Using MACE 0.3.16 with MACE-MPA-0, runs for GaIn3Sb4 (Amm2) at different values of share of Sb replaced by P are made until the Debye temperature comes within 4.0 K of 210.3 K. Of all possible settings, only 0, 25, 50, 75 and 100 % can be used in a run.

A first run is made at 50 % and gives 220.9 K. Above target so far. To find out which way to go, the next run is at 25 % and gives 202.0 K. Closing this search with no hit. Best result is 202.0 K from 25 %. The target, 210.3 K, falls between the results for the adjacent settings 25 % and 50 %, and a straight line between them would reach it near 36 %.